The aim is to identify one of 14 crystals that contain potassium with a volume per atom of 37.366 Å³, accurate to 1.000 Å³, and PBE calculations in GPAW are carried out candidate by candidate. The following table records the mean atomic mass, already known for every candidate.

| candidate | mean atomic mass (u) |
|---|---|
| K2Ge2CS (P3m1) | 44.6 |
| K2WBr5Cl (I4mm) | 77.4 |
| KGeAsCl2 (P-6m2) | 51.5 |
| K2Ca2BiAs (P4mm) | 73.7 |
| KScSn2O6 (P4/mmm) | 41.7 |
| KLaTi2O6 (I-42m) | 37.0 |
| KB2C6 (Amm2) | 14.8 |
| CsKAu2 (P4/mmm) | 141.5 |
| K5Ag3 (P3m1) | 64.9 |
| K4ZnP2 (R-3m) | 40.5 |
| KTiPBr2 (P-6m2) | 55.5 |
| Rb2KCr2AgO8 (P-3m1) | 39.3 |
| RbKCd2F6 (Fm-3m) | 46.3 |
| K2Te (antifluorite) | 68.6 |

Earlier results for crystals that contain potassium show that those with a higher mean atomic mass mostly have a larger volume per atom, and this trend guided the choice of candidates.

The first calculation, for K2Ge2CS, returns 21.573 Å³.

The value lies below the target, which points to a candidate whose mean atomic mass is higher. For K2WBr5Cl, with 77.4 u, the result is 31.803 Å³.

Since the target is undershot, the next candidate is CsKAu2, whose mean atomic mass is higher at 141.5 u, and it returns 36.621 Å³.

As this result meets the target within the tolerance, this crystal is the one being looked for, and the search was complete after three runs.